Task: find the biaxial strain in the (0001) plane that gave In2Ni3PBr (R3m) a density of 7.323 g/cm³, to within 0.020 g/cm³. The calculations were done with PBEsol in GPAW 26.7.0. The available settings were -2, -1, 0, +1 and +2 %, and no calculations were made between or beyond them.

We began at 0 % and obtained 7.516 g/cm³. The result so far was too high. Since stretching a crystal usually lowers its density, the next run used +1 %, which gave 7.421 g/cm³. According to a straight line through the two latest points, the target lay near +2.0 %. A run at +2 %, as close to this as possible, gave 7.326 g/cm³. This fell within the tolerance, so the search was complete after three runs.